Target: a mean nearest-neighbour distance of 2.2300 Å for NbN (WC type), within 0.0010 Å, set by pressure. Runs use PET-OMat-S in UPET 0.3.1. Settings other than 0, 4, 8 and 12 GPa are not available.

At 0 GPa, the first result is 2.2470 Å. The current value is too high. It is known that pressure usually brings the atoms closer together, so the search moves to 8 GPa and obtains 2.2294 Å. The result is within the tolerance, so the search stops here, after two runs. Interpolation between the runs puts exactly 2.2300 Å at about 7.73 GPa.